## Target ionisation energy for Zn2CdHgS4 (P3m1): a search over thickness of a film with (11-20) faces

The question addressed is which thickness of a film with (11-20) faces gives Zn2CdHgS4 (P3m1) an ionisation energy of 6.109 eV to within 0.020 eV. The answer comes from a series of PBE calculations in GPAW 26.7.0. The structures used here were relaxed beforehand with PBEsol, a separate method from the one used for the properties. No runs can be made between the listed settings, which are 3.9, 5.9, 7.9 and 9.8 Å.

The search begins at 7.9 Å, where the calculation gives 5.975 eV. This is too low, and a single run does not show which way the setting should move, so a second run follows at 3.9 Å. It gives 6.096 eV. This result lies within the tolerance around the target of 6.109 eV, so the search stops here after two runs.